**Looking among crystals that contain cadmium for one with the wanted formation energy**

Among 9 crystals that contain cadmium, I looked for one with a formation energy of -0.4918 eV/atom to within 0.0400 eV/atom. The calculations were done with PBE in Quantum ESPRESSO, one candidate at a time. From earlier calculations, the mean nearest-neighbour distance of each candidate is already known. Here they are:

| candidate | mean nearest-neighbour distance (Å) |
|---|---|
| Cd4Te3Se (R3m) | 2.80 |
| Cd2BiTe6N (P31m) | 2.68 |
| Zn3Cd2TeS4 (R3m) | 2.45 |
| MgZn2Cd2CoO6 (Cm) | 2.02 |
| Cd2Pb3Se2S3 (R3m) | 2.91 |
| Cd2SnO4 (Pbam) | 2.16 |
| Cs2CdHgF6 (Fm-3m) | 2.47 |
| Zn2CdHgSe4 (P-42m) | 2.55 |
| CdHg5Te6 (Pm) | 2.88 |

In earlier results for crystals that contain cadmium, the ones with a larger mean nearest-neighbour distance were mostly also the ones with a higher formation energy, and that guided the order of the search.

I started with Cd2SnO4, which gave -1.2975 eV/atom.

Since the result is below the target, I moved to a larger mean nearest-neighbour distance and took Cs2CdHgF6 (2.47 Å), which gave -2.2093 eV/atom.

The result for Cs2CdHgF6 did not follow the rule of thumb and moved away from the target. The mean nearest-neighbour distance is clearly not the only thing that matters, so I kept going. Since the result is below the target, I moved to a larger mean nearest-neighbour distance and took Cd2Pb3Se2S3 (2.91 Å), which gave -0.5177 eV/atom.

That matches the target of -0.4918 eV/atom within the tolerance, so this is the crystal I was looking for. It took three runs to find it.